**Determination of the biaxial strain in the (001) plane that gives W2Si3Ge (Amm2) a specified density**

At which biaxial strain in the (001) plane does the density of W2Si3Ge (Amm2) come to 10.208 g/cm³, within 0.020 g/cm³? Calculations with r2SCAN, performed in VASP 6.6.1, are used to answer this. Calculations are available only at the following settings: 0, +0.8, +1.6 and +2.4 %.

An initial run is made at 0 % and gives 10.496 g/cm³. With the result too high, the next setting is chosen on the side indicated by physics: stretching a crystal usually lowers its density. The run at +0.8 % returns 10.358 g/cm³. The linear estimate based on the last two runs is approximately +1.67 %. The closest setting that can be used is +1.6 %, and it yields 10.222 g/cm³. The result is close enough to the target, and the search stops after three runs.

The table below lists each run described above, in the order performed.

| strain (%) | density (g/cm³) |
|---|---|
| 0 | 10.496 |
| 0.8 | 10.358 |
| 1.6 | 10.222 |